We search for the biaxial strain in the (0001) plane that brings the mean nearest-neighbour distance of TaCrMoC3 (P3m1) to 2.1534 Å within 0.0020 Å, using PBE in the unnamed code. We can run calculations only at -2, -1, 0, +1 and +2 %.

We start at 0 % and obtain 2.1462 Å.

The current result is too low, and stretching a crystal usually moves its atoms apart. The search therefore tries +1 % next and obtains 2.1534 Å.

This meets the target: +1 % gives 2.1534 Å, after two runs.